## Choosing the biaxial strain in the (0001) plane that gives HfTi2W3N6 (P3m1) a wanted strain normal to the plane

The question is at which biaxial strain in the (0001) plane the strain normal to the plane of HfTi2W3N6 (P3m1) reaches 0.6 %, within 0.1 %. Calculations with PET-OMAD-S in UPET 0.3.1 answer it. The only settings that can be computed are -2, -1, +1 and +2 %.

At +1 %, the first run gives -0.7 %.

The current value is too low. From physics, a crystal that is stretched in a plane usually gets thinner across it. The search therefore moves to -1 %. This run gives 0.6 %.

That meets the target of 0.6 %. No further runs are needed.